# How the pressure can bring TiSnPbC (Pmm2) to a wanted density

The aim of this part is to find the pressure at which the density of TiSnPbC (Pmm2) reaches 7.364 g/cm³, to within 0.020 g/cm³, using PBE+D3(BJ) calculations in the unnamed code. Only the settings 0, 1, 2 and 3 GPa were available for the runs.

The search begins at 1 GPa, where the result is 7.481 g/cm³.
Physics gives a clear hint here: pressure raises the density. With the value too high, the next setting to try was 0 GPa, and it produced 7.375 g/cm³.
This meets the target of 7.364 g/cm³ within the tolerance, which brought the search to an end.